W2Se3S (P3m1): mean nearest-neighbour distance as controlled by biaxial strain in the (0001) plane

Using rev-vdW-DF2 in VASP, the biaxial strain in the (0001) plane was adjusted from run to run to bring the mean nearest-neighbour distance of W2Se3S (P3m1) to 2.4842 Å, within 0.0010 Å. The available settings are limited to -3.6, -2.4, -1.2 and 0 %.

Run 1 is at −2.4 % and gives 2.4903 Å. The current value is too high, and stretching a crystal usually moves its atoms apart. The search therefore continued with −3.6 %, which produced 2.4841 Å. The value is accepted, being within the tolerance, and the search ends. For exactly 2.4842 Å, interpolation between runs gives a setting of about −3.58 %.